The goal is the strain along [001] under uniaxial stress at which Sr2HfTiO6 (P4/mmm) has a density of 6.38 g/cm³, to within 0.01 g/cm³. Runs use MACE-MPA-0+D3(BJ) in MACE. Runs are only possible at the settings -1.2, 0, +1.2 and +2.4 %.

A first run at +1.2 % yields 6.32 g/cm³. Stretching a crystal usually lowers its density. With the value so far too low, the search continues at 0 %, which yields 6.36 g/cm³. The last step went the right way but not far enough, so the next run is at -1.2 %. It gives 6.41 g/cm³. Between -1.2 % and 0 % there is no further setting, and the target 6.38 g/cm³ lies between their results. Neither is within the tolerance. The closest result is 6.36 g/cm³, from 0 %. Interpolating linearly, the target would be met at about -0.5 %.